### Density of crystals that contain cadmium and selection of a candidate

This search concerns 16 crystals that contain cadmium, of which one with a density within 0.070 g/cm³ of 6.306 g/cm³ is to be found. Each candidate is evaluated separately in LAMMPS 22 Jul 2025 with Stillinger-Weber. The candidates and their previously known mean atomic masses are as follows.

<table>
<tr><th>candidate</th><th>structure</th><th>mean atomic mass (u)</th></tr>
<tr><td>Zn4Cd8Te4SeS7</td><td>P1</td><td>82.27</td></tr>
<tr><td>Cd4HgTe5</td><td>P3m1</td><td>128.82</td></tr>
<tr><td>ZnCdHg2Te4</td><td>I-42m</td><td>136.17</td></tr>
<tr><td>Zn2CdHgTe4</td><td>P-42m</td><td>119.27</td></tr>
<tr><td>Cd3Hg3Te4S2</td><td>Pm</td><td>126.13</td></tr>
<tr><td>CdZnS2</td><td>Cm</td><td>60.48</td></tr>
<tr><td>Cd4HgS5</td><td>R3m</td><td>81.05</td></tr>
<tr><td>Cd6Te2SeS3</td><td>Pmm2</td><td>92.07</td></tr>
<tr><td>Cd4Te3Se</td><td>P-43m</td><td>113.93</td></tr>
<tr><td>ZnCd3Se4</td><td>Pm</td><td>89.81</td></tr>
<tr><td>ZnCd2Te2Se</td><td>Imm2</td><td>104.06</td></tr>
<tr><td>ZnCd6Te6S</td><td>Cm</td><td>109.82</td></tr>
<tr><td>Cd4TeS3</td><td>P-43m</td><td>84.18</td></tr>
<tr><td>Cd5Hg3Te8</td><td>Pm</td><td>136.54</td></tr>
<tr><td>Zn2Cd2Se3S</td><td>Pm</td><td>78.07</td></tr>
<tr><td>ZnCd3Te3Se</td><td>R3m</td><td>108.05</td></tr>
</table>

The choice of candidates is guided by earlier results for crystals that contain cadmium, in which a higher mean atomic mass mostly goes with a higher density.

1. The search begins with Cd4Te3Se, giving 5.852 g/cm³.
2. Being below the target, the result points to a higher mean atomic mass. For Cd4HgTe5 (mean atomic mass 128.82 u), the calculation gave 6.306 g/cm³.

This is within the tolerance of the target, so this crystal is the one sought, and the search was ended after two runs.